At which biaxial strain in the (0001) plane does the density of states near the Fermi level of HfW3C2 (P6_3/mmc) reach 0.775 states/eV per atom, to within 0.005 states/eV per atom? Calculations with LDA in FLEUR MaX-R8.1 can answer that. The atoms sit where a prior relaxation with PBEsol placed them. Not every setting is open to calculation. Runs can be carried out at -2, -1, 0, +1 and +2 % only.

To begin with, a calculation at 0 % yields 0.727 states/eV per atom. With the value too low and no direction yet known, the next calculation goes to +2 %. It returns 0.776 states/eV per atom. This lands close enough to the target of 0.775 states/eV per atom, and the search stops there.